Target: a lattice parameter a of 8.15 Å for MgAl2O4 (spinel), within 0.01 Å, reached by adjusting the share of Al replaced by Ga. Method: HSE06, in VASP. Within this protocol, a run can be made at each of 0, 25, 50, 75 and 100 %, and at no setting outside this list.

A first calculation at 75 % returns 8.28 Å. A second run at 50 % is needed, as the value is too high and one point alone cannot show which way to go. It yields 8.22 Å. A linear estimate from the last two points puts the target near 21 %, so the run is made at 25 %, the closest setting available, and gives 8.15 Å. This value satisfies the tolerance, so the protocol stops at this point.